Which of the 11 crystals of space group P-4m2 reaches a shear modulus of 23.2 GPa, within 2.0 GPa? We answer this by calculating candidates one at a time with PBEsol in VASP 6.6.1. The table below lists the volume per atom of each candidate, taken from earlier calculations.

```
candidate   volume per atom (Å³)
In3AsP2                     26.3
GaAl3As4                    22.9
HfTiNi2Sn2                  17.6
Y2AlInN4                    14.7
In4Sb3As                    33.0
KMgScN2                     18.9
HfNbO4                      10.5
Zn2TeS                      23.4
ZrHfGe2O8                   12.3
MgCd3Te4                    34.0
Al4Sb3As                    27.6
```

Among crystals of space group P-4m2, a larger volume per atom has mostly gone together with a lower shear modulus in earlier results. That trend helps decide which candidate to try next.

For the first candidate, In3AsP2, the result is 30.4 GPa. That is too high, so the next candidate should have a larger volume per atom. We chose Al4Sb3As, whose volume per atom is 27.6 Å³, and it gives 30.6 GPa. Against the rule of thumb, Al4Sb3As takes us further from the target. Clearly the volume per atom is not the only factor. Since the value is too high, we picked In4Sb3As, which has a larger volume per atom of 33.0 Å³. The result is 21.6 GPa. This crystal is the one we were looking for, so the search stops here.